At what biaxial strain in the (0001) plane does the mean nearest-neighbour distance of LiNbO3 (R3c) come to 1.94 Å, within 0.01 Å? Calculations with PET-MAD-S 1.6 in UPET answer this. The runs are restricted to -3, -1.5, 0, +1.5 and +3 %.

The search starts at 0 %, with 1.91 Å. It is known that stretching a crystal usually moves its atoms apart. As the value obtained so far is too low, +1.5 % is chosen next and yields 1.92 Å. A straight line through the last two runs reaches the target at about +4.5 %, and the nearest available setting, +3 %, gives 1.94 Å. The search ends at +3 %, where the value of 1.94 Å meets the target.